### Searching crystals that contain manganese for a given density of states near the Fermi level

Our goal is to find, among 10 crystals that contain manganese, a crystal with a density of states near the Fermi level of 0.602 states/eV per atom, to within 0.020 states/eV per atom. The density of states near the Fermi level is calculated with MS2 in GPAW 26.7.0, one candidate at a time. The geometry of each crystal comes from an earlier relaxation with PBE. To guide the choice we have the mean atomic mass for all candidates, as listed here.

```
candidate  structure  mean atomic mass (u)
Mn2AlB2         Cmmm                    32
MnNiP          P-62m                    48
MnFe       CsCl type                    55
MnRh       CsCl type                    79
MnP             Pnma                    43
MnCrB8          P2/m                    19
MnWB8           P2/m                    33
MnNi2Ge      Heusler                    61
LaMn2Si2      I4/mmm                    61
MnAuP          P-62m                    94
```

To choose the next candidate, we lean on earlier results for crystals that contain manganese, which show that those with a higher mean atomic mass mostly have a higher density of states near the Fermi level.

1. The first candidate is MnNiP, which gives 0.558 states/eV per atom.
2. This is below the target. The next crystal is MnNi2Ge, whose mean atomic mass of 61 u is higher. It gives 0.587 states/eV per atom.

This is the one, so we stop the search here.